### Screening of crystals that contain hafnium for a target minimum direct gap

Calculations with vdW-DF-cx in SIESTA were run one candidate at a time to find which of 14 crystals that contain hafnium gives a minimum direct gap of 0.77 eV within 0.10 eV. Values of formation energy for all candidates, taken from previous calculations, were as follows.

```
candidate     structure  formation energy (eV/atom)
HfBN2Cl           I-4m2                     −1.4573
ZrHfO4           I4_1/a                     −3.7130
HfSnC2            P-4m2                      0.3198
BaHfN2           P4/nmm                     −1.8114
HfWO5              I4mm                     −2.6986
Rb2Hf2Au2PN3       Fmm2                     −0.6387
ZrHfO4             Cmmm                     −3.6604
BaCaHf2O6          Amm2                     −3.6783
BaHf2PbO6          Amm2                     −3.2994
ZrHfO4            P-4m2                     −3.7128
ZrHfO4             R-3m                     −3.6895
NaLaHf2O6          Amm2                     −3.5464
Hf3Se2S4           P3m1                     −1.6820
LiHfAlPd          F-43m                     −0.5699
```

The choice was guided by earlier results for crystals that contain hafnium, among which a higher formation energy mostly went with a smaller minimum direct gap. The search started with LiHfAlPd, which gave 1.22 eV. To bring the value down, a higher formation energy was needed. HfSnC2, at 0.3198 eV/atom, was calculated and returned 0.80 eV. The result met the target of 0.77 eV within the tolerance, so this was the crystal being sought.